Using SevenNet-l3i5 in SevenNet, we seek the biaxial strain in the (001) plane for which the density of Ta5Si3 (I4/mcm) comes to 12.72 g/cm³, allowing a tolerance of 0.01 g/cm³. Runs were possible at -1, -0.5, 0, +0.5 and +1 % and at no other settings, which limits the question to these points.

The first run, at 0 %, gives 12.78 g/cm³.

The value so far was too high. Because stretching a crystal usually lowers its density, the next run used +0.5 %, which gave 12.73 g/cm³. This lies within the tolerance, so the search ends here.